**Ca2Ta2O7 (Fd-3m): density against biaxial strain in the (111) plane**

For Ca2Ta2O7 (Fd-3m), the density depends on the biaxial strain in the (111) plane. This search finds the biaxial strain in the (111) plane that gives a density of 6.43 g/cm³, within 0.01 g/cm³. The calculations are done with PBEsol in VASP 6.6.1. Only the settings -0.75, 0, +0.75 and +1.5 % are available for runs.

The first run is at 0 %. It gives 6.50 g/cm³. The value so far is too high. Since stretching a crystal usually lowers its density, the next setting is taken from the side this points to. That setting is +1.5 %. It gives 6.36 g/cm³. A straight line through the last two runs reaches the target at about +0.75 %. The nearest available setting is +0.75 %. The run at +0.75 % gives 6.43 g/cm³. The result matches the target of 6.43 g/cm³ within the tolerance. No further runs are needed.